Task: pick out, from 15 crystals of three elements, one with an elastic constant C33 of 193.54 GPa (within 10.00 GPa). The elastic constant C33 comes from PET-OMAD-S runs in UPET 0.3.1, one crystal per run.

Each candidate's volume per atom is already known from earlier work. Here they are.

```
candidate          volume per atom (Å³)
LiBS2 (I-42d)                      14.5
Si2Sn3Pb3 (P3m1)                   32.9
LiAsF6 (R-3)                       12.3
WSiC2 (P3m1)                       11.5
VSiGe (I4mm)                       13.4
InBN2 (P-6m2)                      11.5
Ti2NbN2 (R3m)                      11.3
CaPbS2 (R-3m)                      24.2
Mg2Cd3Ag3 (P-6m2)                  18.4
HgPbTe2 (R-3m)                     30.0
TaWB2 (R-3m)                       11.4
Ge3Sn3N8 (R-3m)                    11.6
LiBe2Ge2 (P4/nmm)                  14.2
Zn2CuAg (P4/mmm)                   13.7
BaInAs (P6_3/mmc)                  30.6
```

We use a rule from earlier results for crystals of three elements. A larger volume per atom usually comes with a lower elastic constant C33. This guides the choice.

Our first choice is Mg2Cd3Ag3. The calculation gives 140.68 GPa.

This is below the target. Next comes LiBS2, whose volume per atom is smaller: 14.5 Å³. It gives 83.04 GPa.

LiBS2 does not follow the rule of thumb. Its result is further from the target. Other things besides the volume per atom matter, so we press on. A smaller volume per atom should bring the value up. So we try Ti2NbN2, at 11.3 Å³. The result is 350.99 GPa.

Drawing a straight line through the last two results suggests a volume per atom of about 13.2 Å³. Next is VSiGe, which comes nearest with 13.4 Å³. It returns 332.31 GPa.

Too high. The next candidate should have a larger volume per atom. We take LiBe2Ge2 (14.2 Å³), which gives 187.08 GPa.

LiBe2Ge2 gives 187.08 GPa, which meets the target of 193.54 GPa. That took five runs.